## Tuning the volume per atom of Rb2MgZnF6 (P4/mmm) through the biaxial strain in the (001) plane

Using PET-OMAD-S in UPET 0.3.1, we seek the biaxial strain in the (001) plane for which the volume per atom of Rb2MgZnF6 (P4/mmm) comes to 13.51 Å³, allowing a tolerance of 0.02 Å³. Runs were possible at -0.75, 0, +0.75 and +1.5 % and at no other settings, which limits the question to these points.

At 0 %, the initial run gives 13.64 Å³.
The value so far was too high. Because stretching a crystal usually gives it more volume, the next run used −0.75 %, which gave 13.51 Å³.
The result falls within the tolerance, which ends the search after two runs.